Finding the biaxial strain in the (001) plane that gives SrGa2As2 (P2_1/c) a wanted volume per atom

At which biaxial strain in the (001) plane does the volume per atom of SrGa2As2 (P2_1/c) reach 23.32 Å³, within 0.04 Å³? We answer this with PBEsol calculations in VASP. Only the settings -3, -2, -1 and 0 % are available for runs.

Start with 0 %: the result is 23.58 Å³. The value is too high. Since stretching a crystal usually gives it more volume, the next setting to try is −2 %, which gives 23.04 Å³.

Draw a straight line through the last two results: it hits the target near −1.0 %. The nearest setting we can use is −1 %, and it gives 23.32 Å³. That is close enough to the target of 23.32 Å³, and we are done after three runs.